**Setting the density of MoSiC2 (P-4m2) by varying the biaxial strain in the (001) plane**

In this section I look for the biaxial strain in the (001) plane that brings the density of MoSiC2 (P-4m2) to 5.233 g/cm³, within 0.008 g/cm³, with calculations done in VASP at the r2SCAN level. Only the settings 0, +1, +2 and +3 % were available for the runs.

The first run, at +2 %, gives 5.122 g/cm³. It is known that stretching a crystal usually lowers its density. As the current value was too low, this pointed towards +1 %, and that run returned 5.174 g/cm³. The last two runs give a straight line that meets the target at roughly -0.1 %, and the run at the closest available setting, 0 %, gives 5.230 g/cm³. Since this result lies within the tolerance, the search was complete after three runs.